## The volume per atom of SbAs3 (Pm) as a function of pressure, and where it hits the target

At which pressure does the volume per atom of SbAs3 (Pm) reach 22.6 Å³, within 0.1 Å³? We answer this with LDA calculations in CP2K 2026.2. The settings available for the runs are 0, 0.5, 1 and 2 GPa, and no others.

We start at 0 GPa and get 22.9 Å³. So far the result is too high. We know that pressure lowers the volume per atom, so the next run uses 1 GPa. It gives 22.4 Å³. A straight line through the last two runs reaches the target at about 0.60 GPa. The nearest available setting is 0.5 GPa, which gives 22.6 Å³. That result is close enough to the target of 22.6 Å³, and we stop after three runs.